### Target minimum direct gap for La2ScAlO6 (I4/m): search over biaxial strain in the (001) plane

Calculations with revPBE in Quantum ESPRESSO are used to determine the biaxial strain in the (001) plane at which the minimum direct gap of La2ScAlO6 (I4/m) equals 3.80 eV, within 0.01 eV. The geometries used here had been relaxed with PBEsol. Runs can be performed at -0.8, 0, +0.8 and +1.6 %, and at no other setting.

Starting at −0.8 %, the calculation returns 3.55 eV. The first run used the extreme setting at one end of the available range, and its value was already too low. Only settings on one side of it could therefore raise the value, and the next run used 0 %, which gave 3.63 eV. A linear estimate based on the last two runs points to about +1.70 %, and the nearest available setting, +1.6 %, yields 3.80 eV. The result agrees with the target of 3.80 eV within the tolerance, so no further runs were made.